The mean nearest-neighbour distance of Al12Sb3As8P (Cm) as a function of biaxial strain in the (001) plane, with a search for a target value

For Al12Sb3As8P (Cm), I want the biaxial strain in the (001) plane that puts the mean nearest-neighbour distance at 2.491 Å, within 0.001 Å. The runs use PBE in VASP. I could only run the calculations at 0, +0.5, +1 and +1.5 %.

Starting at +1 %, I get 2.498 Å.

Because stretching a crystal usually moves its atoms apart and the current value is too high, the next setting to try is +0.5 %. It gives 2.493 Å.

That moved in the right direction but fell short, so the next run is at 0 %, further on, with 2.488 Å.

The search ends without a match. The target, 2.491 Å, falls between the results for the neighbouring settings 0 % and +0.5 %, and neither result is within the tolerance. My best run is +0.5 %, with 2.493 Å. A linear estimate between the two gives about +0.30 %.